Candidates among crystals that contain indium for a specified formation energy

Question: which of 11 crystals that contain indium reaches a formation energy of -0.22 eV/atom, within 0.05 eV/atom? I compute candidates one by one using r2SCAN in VASP. For each candidate, the mean nearest-neighbour distance is already known from earlier calculations:

```
candidate    structure  mean nearest-neighbour distance (Å)
YSc3In2N6         Amm2                               2.2539
AlGaIn2S5O          Cm                               2.2718
AlGa3In2As6         Cm                               2.4802
AlInSbP            R3m                               2.4899
In3P2N            P3m1                               2.3618
Ga2In3Sb5           C2                               2.7139
YAlIn2O6            R3                               2.0083
ZnInBiTe           R3m                               2.7559
GaIn4BN6            Cm                               1.8700
In4SbAsP2          R3m                               2.6096
Sc3GaIn4N8        P3m1                               2.0932
```

For crystals that contain indium, earlier results show mean nearest-neighbour distance and formation energy mostly rising together: a larger mean nearest-neighbour distance usually means a higher formation energy. I pick candidates accordingly.

Starting with AlGaIn2S5O, I obtain -1.00 eV/atom.

Below the target, so the next candidate should have a larger mean nearest-neighbour distance. In4SbAsP2, at 2.6096 Å, gives -0.30 eV/atom.

From a straight line through the two latest results, the target lies near a mean nearest-neighbour distance of 2.6482 Å. Ga2In3Sb5, with 2.7139 Å, is closest and gives -0.23 eV/atom.

That puts it within the tolerance of the target, so this is the crystal sought, found after three runs.